Which of 15 crystals that contain sulfur has an effective hole mass of 0.799 mₑ, within 0.050 mₑ? We calculate the effective hole mass one candidate at a time with rev-vdW-DF2 in VASP 6.6.1.

Below, each candidate is listed with its minimum direct gap from earlier calculations.

```
candidate    structure  minimum direct gap (eV)
Zr3Hf2Se3S7       P3m1                      0.9
PtS2            P6_3mc                      1.0
GeBi3SbS7         P3m1                      0.5
Hf3Se5S             R3                      1.2
MoS2          P6_3/mmc                      1.7
GaIn3Se3S           Cm                      0.3
W3MoS8            Imm2                      1.5
SiS2            P2_1/c                      3.1
Mo2SeS3             Pm                      1.5
CdPbSeS            R3m                      1.2
Sb4Se3S3        Pmc2_1                      0.9
Mg2Al2Te2S3      P-3m1                      2.6
MgSnP2S6            C2                      2.1
GaInSeS            R3m                      0.5
ZrHfSn2S8           Pm                      1.2
```

For crystals that contain sulfur, earlier results mostly pair a larger minimum direct gap with a larger effective hole mass. Candidates are picked with this in mind.

1. We start with MgSnP2S6, which gives 0.952 mₑ.
2. With the result too high, we turn to MoS2, which has a smaller minimum direct gap (1.7 eV). Result: 0.776 mₑ.

That matches the target of 0.799 mₑ, and the search among crystals stops here.